Screening of crystals that contain manganese for a target mean nearest-neighbour distance

Target: a mean nearest-neighbour distance of 2.1076 Å, within 0.0200 Å, among 13 crystals that contain manganese. Each candidate is calculated in turn with PBEsol in VASP 6.6.1. Listed below is the mean atomic mass of each candidate, known beforehand.

\begin{tabular}{lrr}
\hline
candidate & structure & mean atomic mass (u) \\
\hline
Nb2MnCrP2 & Pmn2\_1 & 59.1 \\
MnWB8 & P2/m & 32.5 \\
MnSb & Cmcm & 88.3 \\
Sr2MnBiO6 & Fm-3m & 53.5 \\
MnAlFeNi & F-43m & 49.1 \\
MnAlIn & Fmmm & 65.6 \\
Mn2SeO & P-4m2 & 51.2 \\
Mn3Fe3Pb2 & P-6m2 & 93.3 \\
MnFeNi3Pt3 & P-4m2 & 109.0 \\
Ca2MnCoO6 & P4/mmm & 29.0 \\
Nb2MnFe & P4/mmm & 74.1 \\
CsRbMnHgF6 & F-43m & 58.8 \\
MnCoTe2 & Pmma & 92.3 \\
\hline
\end{tabular}

Earlier results for crystals that contain manganese show that those with a higher mean atomic mass mostly have a larger mean nearest-neighbour distance. This was used to guide the choice. A first calculation, for Mn2SeO, gives 2.0792 Å. The result is too low, so a crystal with a higher mean atomic mass is taken next: Sr2MnBiO6, with 53.5 u. It gives 2.1126 Å. The crystal sought has been found.